The task is to find the strain along [010] under uniaxial stress that brings the minimum direct gap of HfO2 (Pca2_1) to 4.68 eV, within 0.01 eV, using revTPSS in VASP. Before any of these calculations, the crystal structures had been relaxed with PBEsol, which is another method. Our options for the calculation are -2.4, -1.6, -0.8 and 0 %. Any answer has to be one of these.

The first run, at 0 %, gives 4.74 eV.

Look at where we started: an end of the range, and the value was already too high. Only one direction is left, so we go to -0.8 %, which gives 4.71 eV.

If the change were linear, the target would be at about -1.60 %. Nearest to that is -1.6 %, and the run there gives 4.68 eV.

That is within the tolerance, so we stop.